Among 10 crystals that contain lithium, we seek one with a minimum direct gap of 1.100 eV (within 0.200 eV). Candidates are calculated singly, with HSE06@PBE in GPAW, until one meets this. Before these calculations, the structures were relaxed with PBEsol. For each candidate we already know the mean atomic mass, as listed below.

| candidate | structure | mean atomic mass (u) |
|---|---|---|
| CaLiGaP2 | I-4m2 | 35.74 |
| Li4HN | I4_1/a | 7.13 |
| Li2S | Pnma | 15.31 |
| Li2MoO4 | spinel | 24.83 |
| BaLiP | P-6m2 | 58.41 |
| Li2Mg2CS | P4mm | 17.76 |
| LiSbS3 | R3c | 44.98 |
| NaLi3H8N4 | I-4 | 6.74 |
| NaLi2Bi | Heusler | 61.46 |
| LiTaTe2 | P6_3/mmc | 110.77 |

Since earlier results for crystals that contain lithium show the minimum direct gap mostly to be smaller when the mean atomic mass is higher, the candidates are chosen with this in mind. We start with NaLi3H8N4. Its minimum direct gap is 4.275 eV. That is too high, so the next candidate is a crystal with a higher mean atomic mass: NaLi2Bi, whose mean atomic mass is 61.46 u. It gives 1.169 eV. Since this agrees with 1.100 eV, the crystal sought has been found, after two runs.